## Tuning the minimum direct gap of Cs2ScTlCl6 (Fm-3m) by biaxial strain in the (001) plane

Here we look for the biaxial strain in the (001) plane at which the minimum direct gap of Cs2ScTlCl6 (Fm-3m) equals 3.181 eV, within 0.009 eV, based on PBEsol calculations in GPAW 26.7.0. Runs are available only at the following settings: -0.8, 0, +0.8 and +1.6 %.

The first calculation is done at 0 % and comes out at 3.245 eV. That is too high. One run does not show which way to go, so a second run follows at +1.6 %. It gives 3.357 eV. A linear estimate from the last two runs points to about -0.91 %. The run is made at -0.8 %, the nearest available setting, and yields 3.182 eV. The result lies within the tolerance, and the search is finished.